**A worked example: the volume per atom of WMoS4 (C2/m) as a function of the pressure**

In this example, the question is at which pressure the volume per atom of WMoS4 (C2/m) reaches 16.558 Å³, within 0.070 Å³. To answer it, we run calculations with PBE+D3(BJ) in the unnamed plane-wave code. Keep in mind that runs can only be done at the following settings: 0, 1.5, 3 and 6 GPa.

Starting at 0 GPa, the result is 17.378 Å³.

So far the value is too high. Since pressure lowers the volume per atom, the next setting should lie on the side this points to, so we try 3 GPa. It gives 16.572 Å³.

Here the result matches the target of 16.558 Å³ within the tolerance, and the search ends.